## Effect of biaxial strain in its plane on the ionisation energy of WMoTe4 (single layer)

Target: an ionisation energy of 5.04 eV for WMoTe4 (single layer), within 0.01 eV. Setting varied: biaxial strain in its plane. Method: LDA in the unnamed plane-wave code. The data set covers -1.6, -0.8, 0, +0.8 and +1.6 % and no other settings.

We start at +1.6 %. This gives 5.11 eV. The first result, from an end setting, was too high. Settings on one side are all that is left. We try +0.8 % next. The result is 5.08 eV.

Drawing a straight line through the last two results puts the target near -0.27 %. The closest setting we can use is 0 %. The result is 5.04 eV. The result is within the tolerance, so no further run is needed.